The question was at which strain along [0001] under uniaxial stress the mean nearest-neighbour distance of Zr2Hf2CN3 (R3m) comes to 2.2781 Å, within 0.0004 Å. I answered it by calculations with PET-OMat-S in UPET 0.3.1. As it stands, we can compute results at 0, +1, +2 and +3 % and at no other settings.

I began at 0 %, which gave 2.2755 Å. With the result too low, I relied on the fact that stretching a crystal usually moves its atoms apart. That points towards +1 %, which gave 2.2780 Å. With this result the target is met within the tolerance, after two runs.